Biaxial strain in the (0001) plane and the density of Y2ScInN4 (R3m)

Using PET-OMat-S in UPET, I searched for the biaxial strain in the (0001) plane at which Y2ScInN4 (R3m) has a density of 6.249 g/cm³, within 0.030 g/cm³. I can only run the calculation at the following settings: -4.5, -3, -1.5 and 0 %.

I started at -3 %, which gives 6.342 g/cm³. So far the value is too high. Since stretching a crystal usually lowers its density, I moved to -1.5 %, which gives 6.199 g/cm³. Neither -3 % nor -1.5 % gives a result within the tolerance, although 6.249 g/cm³ lies between the two, and no setting lies between them. I report -1.5 % as the closest, at 6.199 g/cm³. A straight line through both results meets 6.249 g/cm³ at about -2.0 %.